The question is which volume per atom brings the pressure of Ca (Pm-3m) to 0.8 GPa, within 0.1 GPa. Calculations with revPBE in the unnamed plane-wave code answer it. Runs are possible only at 40.749, 42.601, 48.157, 50.01 and 51.862 Å³.

First setting: 51.862 Å³. Result: -1.0 GPa.

The value so far is too low. It is known that a smaller volume means a higher pressure. This points to 50.01 Å³. The run there gave -0.7 GPa.

A straight line through the last two runs reaches the target near 40.7 Å³. The nearest available setting is 40.749 Å³. It gives 1.4 GPa.

The linear estimate from the last two runs is about 43.4 Å³. The closest setting on offer is 42.601 Å³. The result is 0.8 GPa.

This is within the tolerance. The search ends.